**Which of the crystals of four elements has the wanted band gap?**

Our aim was to find a candidate among 11 crystals of four elements with a band gap within 0.08 eV of 2.15 eV. The calculations were done one crystal at a time in VASP with HSE06. For the crystal structures we relied on a previous relaxation done with r2SCAN.

The table below lists the mean atomic mass of each candidate, which we already know.

```json
[
  {"candidate": "MgCd3Te2Se2", "structure": "P3m1", "mean atomic mass (u)": 97},
  {"candidate": "AlGa2In2P5", "structure": "Imm2", "mean atomic mass (u)": 55},
  {"candidate": "MgCd5Te4Se2", "structure": "P3m1", "mean atomic mass (u)": 105},
  {"candidate": "La2TaNbO8", "structure": "P2", "mean atomic mass (u)": 57},
  {"candidate": "ZnCdSeS", "structure": "Pmm2", "mean atomic mass (u)": 72},
  {"candidate": "CdAu2GeTe4", "structure": "Amm2", "mean atomic mass (u)": 136},
  {"candidate": "AlGaIn4Sb6", "structure": "Pm", "mean atomic mass (u)": 107},
  {"candidate": "Al3Ga2In5As10", "structure": "Pm", "mean atomic mass (u)": 77},
  {"candidate": "Ga2In4Sb3As3", "structure": "P3m1", "mean atomic mass (u)": 99},
  {"candidate": "Al3In2As4P", "structure": "Imm2", "mean atomic mass (u)": 64},
  {"candidate": "InCuSi2O6", "structure": "R3", "mean atomic mass (u)": 33}
]
```

Earlier results for crystals of four elements show that those with a higher mean atomic mass mostly have a smaller band gap. We used this to guide which candidate to try.

1. The first candidate is MgCd3Te2Se2, and its band gap comes out as 1.36 eV.
2. The value is below the target, so we picked Al3Ga2In5As10, which has a lower mean atomic mass (77 u). Its result is 0.99 eV.
3. For Al3Ga2In5As10, the result moved away from the target, against the rule of thumb, so the mean atomic mass is not all that counts. We carried on with the search. Because the result lies below the target, the choice falls on a crystal with a lower mean atomic mass, namely AlGa2In2P5 (55 u). The calculated value is 2.10 eV.

This crystal fits the target of 2.15 eV, and the search ends after three runs.